### Finding the biaxial strain in its plane that gives GaIn5Te4Se2 (single layer) a chosen minimum direct gap

At which biaxial strain in its plane does the minimum direct gap of GaIn5Te4Se2 (single layer) come to 1.33 eV, within 0.02 eV? Calculations with PBEsol in GPAW 26.7.0 answer this. Runs are available only at the following settings: 0, +1, +2 and +3 %.

The first calculation is done at 0 % and comes out at 1.66 eV. A first run at the edge of the range gave too high a value. There is nothing further out to try, so the search moves inward to +1 %, which yields 1.50 eV. A linear estimate based on the last two runs suggests +2.1 %. Since +2 % is the nearest setting available, that is where the next run goes. It gives 1.33 eV. The result lies within the tolerance, and the search is finished.